### Nb3Al7Ru2 (Fmmm): reaching a target density by varying the biaxial strain in the (100) plane

This search concerns Nb3Al7Ru2 (Fmmm). We want its density to come to 5.906 g/cm³, within 0.007 g/cm³, by choosing the biaxial strain in the (100) plane. Each setting is calculated with MACE-MPA-0 in MACE 0.3.16. Only a fixed set of settings is available. These are -1.5, -1, -0.5 and 0 %.

A first run at 0 % gives 5.883 g/cm³.

The result so far is too low. We know that stretching a crystal usually lowers its density. So the next run uses −0.5 %. It gives 5.919 g/cm³.

The settings −0.5 % and 0 % sit next to each other, and 5.906 g/cm³ lies between their results. The tolerance is not met by either. The nearest result is 5.919 g/cm³, from −0.5 %. A straight line through both results crosses 5.906 g/cm³ at about −0.32 %.